The goal is a lattice parameter a of 9.2594 Å for Ge2N2O (Cmc2_1), within 0.0200 Å, by adjusting the share of Ge replaced by Si. The runs below were done with PBEsol in VASP. Runs can be set up at 0, 25, 50, 75 and 100 %, but not at any setting other than these.

I started at 75 %, which gives 9.0350 Å. The result falls short of the target, but one point gives no direction. A run at 100 % gives 8.9307 Å.

Drawing a straight line through the last two points puts the target near 21 %. I used 25 %, the closest available setting, and got 9.2460 Å. That is within tolerance of the target, so the search stops here.